### Search over pressure for a target mean nearest-neighbour distance of HfTiPb2O6 (P4/mmm)

The pressure is sought at which the mean nearest-neighbour distance of HfTiPb2O6 (P4/mmm) comes to 2.1381 Å, to within 0.0030 Å. Runs use PBE with VASP. The entries for this crystal cover 0, 2, 4 and 8 GPa and no other settings.

A first calculation at 0 GPa yields 2.1608 Å. The current result is too high, and pressure usually brings the atoms closer together. The search therefore moves to 4 GPa. This gives 2.1457 Å. Since the last step fell short in the right direction, the search moves on to 8 GPa. The result is 2.1319 Å. No available setting meets the target. The neighbouring settings 4 GPa and 8 GPa bracket 2.1381 Å, yet both results fall outside the tolerance. Setting 8 GPa comes closest with 2.1319 Å, and linear interpolation places the target near 6.2 GPa.

The table that follows lists each run described above, in order.

```
pressure (GPa)  mean nearest-neighbour distance (Å)
0                                            2.1608
4                                            2.1457
8                                            2.1319
```